For MoTeSe (P-6m2), the biaxial strain in the (0001) plane is sought at which the minimum direct gap equals 0.527 eV within 0.020 eV. The search uses rev-vdW-DF2 as implemented in Quantum ESPRESSO. The available runs are restricted to -2, -1, 0, +1 and +2 %.

At -1 %, the starting point, the result is 0.617 eV. That is too high, but which way to go is not yet known from one run. A trial at 0 % gives 0.516 eV. That lies within tolerance of the target of 0.527 eV, and the search stops after two runs.